### Which of the crystals of space group R32 reaches the wanted formation energy

We search 13 crystals of space group R32 for a formation energy of -2.82 eV/atom within 0.10 eV/atom, running PBEsol in GPAW 26.7.0 for one candidate after another.

The mean nearest-neighbour distance of each candidate is known from earlier calculations:

| candidate | mean nearest-neighbour distance (Å) |
|---|---|
| MgHfAl2O6 | 1.9109 |
| AlInSe3 | 2.5883 |
| SrTiAl2O6 | 1.9096 |
| LaAl2InO6 | 1.9744 |
| Cu2Pt | 2.6176 |
| W2MoN3 | 2.1694 |
| Nb5Mo3 | 2.6296 |
| Ba3SrSi8 | 2.7154 |
| Co5Mo3 | 2.3450 |
| GaInSe3 | 2.6130 |
| ScAlO3 | 1.9593 |
| Ag5Sn | 2.9028 |
| Ni3Se2 | 2.3376 |

The choice of candidate follows a trend seen in earlier results for crystals of space group R32: a larger mean nearest-neighbour distance mostly comes with a higher formation energy. The search begins with Ba3SrSi8, whose formation energy is -0.41 eV/atom. The result is above the target. We move to a smaller mean nearest-neighbour distance and try W2MoN3 (2.1694 Å), which gives -0.38 eV/atom. The result for W2MoN3 moved away from the target, against the rule of thumb, so the mean nearest-neighbour distance is not all that counts. Since the value is too high, we choose MgHfAl2O6, whose mean nearest-neighbour distance is smaller at 1.9109 Å. The result is -3.01 eV/atom. That is too low, so a crystal with a larger mean nearest-neighbour distance comes next: ScAlO3, with a mean nearest-neighbour distance of 1.9593 Å. It gives -3.27 eV/atom. For ScAlO3, the result moved the wrong way. The mean nearest-neighbour distance is evidently not the only factor. Since the value is too low, we choose LaAl2InO6, whose mean nearest-neighbour distance is larger at 1.9744 Å. The result is -2.78 eV/atom. This crystal matches the target of -2.82 eV/atom, and the search ends after five runs.